Target: strain normal to the plane of PdPb2 (I4/mcm) equal to -0.42 %, tolerance 0.09 %. Variable: biaxial strain in the (001) plane. Method: optB86b-vdW. Program: VASP. Runs are available only at the following settings: -1, -0.5, +0.5 and +1 %.

At -1 %, the calculated value is 1.01 %. The current result is too high. It is known that a crystal that is stretched in a plane usually gets thinner across it. Accordingly, +0.5 % is chosen next. Result: -0.45 %. The result agrees with the target of -0.42 % within the tolerance. The search is complete after two runs.